The question is this. At which biaxial strain in the (001) plane does the density of YSc4N5 (C2/m) reach 4.92 g/cm³, within 0.01 g/cm³? We answer it with calculations using PBEsol in Quantum ESPRESSO. Only a fixed set of settings can be run: -2, -1, 0, +1 and +2 %.

A first calculation at 0 % gives 4.77 g/cm³. Here the result is too low. Since stretching a crystal usually lowers its density, we can tell where to look rather than guess. The next run uses -2 %, and it yields 4.92 g/cm³. This meets the target of 4.92 g/cm³ within the tolerance. The search took two runs.